**Mn3Cu3Sn2 (Amm2): adjusting share of Cu replaced by Au to reach a chosen transverse speed of sound**

At which share of Cu replaced by Au does Mn3Cu3Sn2 (Amm2) have a transverse speed of sound of 1.83 km/s, within 0.05 km/s? We answer this question with MACE-MPA-0 calculations in MACE. Our runs are limited to the settings 0, 33.3, 66.7 and 100 %.

The first run, at 100 %, gives 1.11 km/s. I start at one end of the range, and the result falls short. This leaves settings on one side only. With 66.7 %, the value becomes 1.54 km/s.

A straight line through the last two runs reaches the target at about 44 %. The nearest available setting is 33.3 %, which gives 1.85 km/s. This meets the target of 1.83 km/s within the tolerance, and the search finishes after three runs.